Al3B2As3P2 (R3m) and the biaxial strain in the (11-20) plane needed for a target minimum direct gap

To find where the minimum direct gap of Al3B2As3P2 (R3m) comes to 0.68 eV, within 0.01 eV, we vary the biaxial strain in the (11-20) plane and calculate each setting with AM05 in SIESTA. We take the structures as relaxed with PBE and do not relax them again. Only the settings -3, -2, -1 and 0 % are available for calculation.

The search opens at 0 % with a result of 0.77 eV. The search starts at an extreme setting, and the value there is too high. That leaves only one direction to go. Setting −2 % comes next and yields 0.68 eV. This result lies close enough to the target of 0.68 eV, and the search ends after two runs.